This section determines the biaxial strain in the (100) plane for which K3Cd2Cl7 (I4/mmm) has a minimum direct gap of 2.855 eV, with a tolerance of 0.004 eV. The calculations were done with VASP 6.6.1 at the PBE level. Runs are limited to -2.25, -1.5, -0.75 and 0 %.

A first calculation at 0 % yields 2.829 eV. Because the first run was made at an end setting and gave a value below the target, the search can continue on one side only. The next run uses −1.5 % and gives 2.885 eV. The linear estimate is −0.70 %. The next run is therefore at −0.75 %, and it gives 2.856 eV. The deviation from the target is within the tolerance, which ends the search.